Target for this series: a density of 4.05 g/cm³ for SiGe (R3m), within 0.01 g/cm³, by adjusting the biaxial strain in the (11-20) plane. Calculations are done with PBEsol in VASP 6.6.1. The accessible settings are limited to -3, -2, -1 and 0 %, and the answer is therefore confined to these values.

A first calculation was made at 0 %. It gave 3.93 g/cm³. The present result is too low, and because stretching a crystal usually lowers its density, the appropriate side of the range is clear. The next run, at −1 %, returned 3.99 g/cm³.

A straight line through the last two runs reaches the target at about −2.0 %. The nearest available setting, −2 %, gave 4.05 g/cm³. The target is thus met within the tolerance, and the search concludes.

All runs mentioned so far are summarised below, in the order they were made.

| strain (%) | density (g/cm³) |
|---|---|
| 0 | 3.93 |
| −1 | 3.99 |
| −2 | 4.05 |